### Screening crystals of space group I4/mmm for a target volume per atom

Which of 15 crystals of space group I4/mmm has a volume per atom of 27.5 Å³? A deviation of up to 0.6 Å³ is accepted. The volume per atom is computed with PBE in the unnamed code, for one crystal after another.

The search uses the known mean atomic mass of each candidate, given below.

| candidate | mean atomic mass (u) |
|---|---|
| MoGe2 | 80 |
| ZnSi2Pb2 | 107 |
| Hf2Cl | 131 |
| Zn3O | 53 |
| YHf2 | 149 |
| Mg3Cd2O5 | 38 |
| GaTl2 | 159 |
| AlC2 | 17 |
| TiTl2H4 | 66 |
| Mo3Si4 | 57 |
| ScRu3 | 87 |
| Ti6Ge | 51 |
| Zr2Al3N5 | 33 |
| ZrSb2S4 | 66 |
| HfAl3N4 | 39 |

For crystals of space group I4/mmm, earlier results show a trend. Where the mean atomic mass is higher, the volume per atom is mostly larger. The choice of candidates follows this trend.

The search begins with ZnSi2Pb2, which gives a volume per atom of 23.1 Å³. The result lies below the target. The search moves to a higher mean atomic mass. The next candidate is YHf2, with 149 u. It yields 25.6 Å³. This result is too low. The next candidate therefore has a higher mean atomic mass. It is GaTl2, with a mean atomic mass of 159 u. Its result is 27.5 Å³. This crystal meets the tolerance. The search among candidates is complete.